Exercise: at which biaxial strain in the (001) plane does the density of SiGe5N8 (F-43m) reach 6.31 g/cm³, within 0.01 g/cm³? We answer this with PBEsol calculations in Quantum ESPRESSO. Consider only -3, -2, -1 and 0 %, since runs at any other setting are not possible here.

We begin at -3 % and obtain 6.40 g/cm³. With the value too high, the next setting is chosen on the side indicated by the fact that stretching a crystal usually lowers its density. This is -2 %, and the result is 6.32 g/cm³. The value is accepted. In total, two runs were made.